Which biaxial strain in the (0001) plane gives HfSnS4 (P-3m1) a volume per atom of 21.157 Å³ within 0.050 Å³? Runs with LDA in GPAW answer this. The available settings are limited to -1.2, 0, +1.2 and +2.4 %.

The first run, at +2.4 %, gives 21.880 Å³.

As stretching a crystal usually gives it more volume, a value that is too high points to +1.2 %. That run gives 21.538 Å³.

A straight line through the last two runs reaches the target at about -0.1 %. The nearest available setting, 0 %, gives 21.189 Å³.

That matches 21.157 Å³ within tolerance, and the search stops here, after three runs.